The formation energy of K2S3 (Cmc2_1) is to be brought to -0.976 eV/atom, within 0.006 eV/atom, by varying the share of S replaced by Se. Each run is a PET-MAD-S 1.6 calculation in UPET 0.3.1. The accessible settings are limited to 0, 33.3, 50 and 83.3 %.

At 33.3 % the first run gives -0.992 eV/atom.

This is too low, and one run does not show which way to go. A second run at 0 % gives -1.003 eV/atom.

A straight line through the last two runs reaches the target at about 82 %. The nearest available setting is 83.3 %, which gives -0.960 eV/atom.

By a straight line through the last two points, the target lies at about 52 %. 50 % is nearest and gives -0.962 eV/atom.

Neither 33.3 % nor 50 %, which are neighbours, gives a result within the tolerance of the target, although -0.976 eV/atom lies between their results. The best is 50 % at -0.962 eV/atom. Interpolating linearly gives about 42 % for the target.